Using VASP with mBJ, I determine at which biaxial strain in the (010) plane the minimum direct gap of LaSc3O6 (Imm2) is 4.442 eV, to within 0.009 eV. Before these calculations, I had relaxed the crystal structures with r2SCAN. I can run the calculations only at the following settings: -1, -0.5, 0, +0.5 and +1 %.

The first run, at 0 %, gives 4.400 eV. The result falls short of the target. To see which way to move, I make a second run at +0.5 %, which gives 4.352 eV. I estimate the target at about -0.44 % with a straight line through the previous two runs. Running at -0.5 %, the nearest setting, I obtain 4.446 eV. This is close enough to 4.442 eV, so no further run is needed.